# Finding the biaxial strain in the (0001) plane that gives SiGe2Sn (R3m) the wanted volume per atom

We want to find the biaxial strain in the (0001) plane at which SiGe2Sn (R3m) has a volume per atom of 25.7 Å³, give or take 0.1 Å³. To find it, we run GFN1-xTB in tblite 0.8.0. We can only run the calculation at a fixed set of settings, namely -0.8, 0, +0.8 and +1.6 %.

Our first setting is 0 %, and it gives 25.5 Å³. The value so far is too low. We know that stretching a crystal usually gives it more volume, so the next setting should lie on the side that corrects this. That points to +1.6 %, which gives 26.1 Å³. If we draw a straight line through the last two runs, it reaches the target at about +0.53 %. The nearest setting we can use is +0.8 %, and that gives 25.8 Å³. This result is within the tolerance, which ends the search.